# Tuning the volume per atom of MnNiGe (P6_3/mmc) by biaxial strain in the (0001) plane

Using SevenNet 0.13.0 with SevenNet-l3i5, the search determines the biaxial strain in the (0001) plane at which the volume per atom of MnNiGe (P6_3/mmc) equals 12.394 Å³, within a tolerance of 0.020 Å³. Runs are possible only at the following settings: -3, -2, -1 and 0 %.

A first calculation at -2 % yields 12.274 Å³. It is known that stretching a crystal usually gives it more volume. With the value so far too low, the workflow continues on the side this indicates and calculates -1 %, which yields 12.406 Å³. The result is within the tolerance, so the workflow accepts it and stops the search. An interpolation between the calculated points places the exact value of 12.394 Å³ at about -1.09 %.